Picking one of the crystals of four elements by its effective electron mass

The target is an effective electron mass of 0.29 mₑ, with a tolerance of 0.02 mₑ. There are 11 crystals of four elements to choose from. We calculate them one at a time, with AK13 in VASP 6.6.1. The crystal structures were relaxed before these calculations. This was done with another method, r2SCAN.

The next table shows one known value per candidate. It is the minimum direct gap, taken from earlier calculations.

| candidate | minimum direct gap (eV) |
|---|---|
| Ca3HfSnO7 (I4mm) | 4.6 |
| BeAu2SnS4 (I-4) | 0.8 |
| AlGa3InN5 (R3m) | 1.5 |
| YScAl2N4 (P2/m) | 1.4 |
| AlGa3InSb5 (R3m) | 0.4 |
| Lu4Cu4Se7S (Imm2) | 2.1 |
| AlGa3InAs5 (R3m) | 1.0 |
| AlGa2As2P (Imm2) | 2.3 |
| In4Cu4Se7S (Imm2) | 0.5 |
| MgSiAsP (I2_12_12_1) | 2.6 |
| ZnAlSbTe (R3m) | 2.1 |

Earlier results for crystals of four elements show a trend. Those with a larger minimum direct gap mostly have a larger effective electron mass. We use this to guide our choice.

We start with ZnAlSbTe. The calculation gives 0.21 mₑ. The value lies below the target. The next candidate should have a larger minimum direct gap. MgSiAsP has 2.6 eV, and it gives 0.51 mₑ. A linear estimate from the last two results places the target near a minimum direct gap of 2.2 eV. The closest remaining candidate is AlGa2As2P, at 2.3 eV, giving 0.25 mₑ. This search ends without finding the wanted crystal. The results so far narrow the minimum direct gap down to a range. The search rule narrows it in the same way. That range runs from 2.3 eV to 2.6 eV. No untried candidate has a minimum direct gap inside it. The closest we came was AlGa2As2P, at 0.25 mₑ.